At what biaxial strain in the (11-20) plane does the density of In3CoCu (P3m1) come to 8.159 g/cm³, within 0.010 g/cm³? Calculations with PBE in VASP 6.6.1 answer this. The runs are restricted to -1, 0, +1 and +2 %.

Initially, at +2 %, the value is 8.071 g/cm³. The value so far is too low. Since stretching a crystal usually lowers its density, the next run uses 0 %, which gives 8.251 g/cm³. A linear estimate places the target at about +1.0 %. The run at the nearest setting, +1 %, yields 8.161 g/cm³. The result matches the target of 8.159 g/cm³ within the tolerance, so the search ends after three runs.